This section searches 10 crystals that contain calcium for one with a Debye temperature of 272 K, to within 10 K. Candidates are calculated one at a time with PBE in the unnamed plane-wave code. The mean nearest-neighbour distance of each candidate, known from earlier calculations, is listed in the table below.

| candidate | structure | mean nearest-neighbour distance (Å) |
|---|---|---|
| CaMgTi2P4 | P4/mmm | 2.610 |
| Ca3Al2GaSb | Imm2 | 2.868 |
| CaMnSe2 | I4_1/amd | 2.795 |
| CaCu5 | P6/mmm | 2.581 |
| SrCa2 | C2/c | 3.988 |
| Ca2NbBiO6 | Amm2 | 2.015 |
| Sr2Ca | C2/c | 4.089 |
| CaTiO3 | cubic perovskite | 2.102 |
| Ca3Mg2 | P4/mbm | 3.342 |
| CaMgHf2P4 | P4/mmm | 2.674 |

Earlier results suggest a useful rule for crystals that contain calcium: where the mean nearest-neighbour distance is larger, the Debye temperature is mostly lower. The search followed this rule in choosing candidates.

As a starting point, CaMgHf2P4 is calculated, giving a Debye temperature of 395 K. The value exceeds the target, and the search therefore moves to a larger mean nearest-neighbour distance. For Ca3Mg2, with a mean nearest-neighbour distance of 3.342 Å, the result is 240 K. The value falls short of the target, and the search therefore moves to a smaller mean nearest-neighbour distance. For Ca3Al2GaSb, with a mean nearest-neighbour distance of 2.868 Å, the result is 318 K. After three runs, the search stops here. The mean nearest-neighbour distance of the wanted crystal should lie between 2.868 Å and 3.342 Å, as follows from the results gathered so far and from the rule used to guide the search. No untried candidate has a mean nearest-neighbour distance in this range, and the nearest value found was 240 K for Ca3Mg2.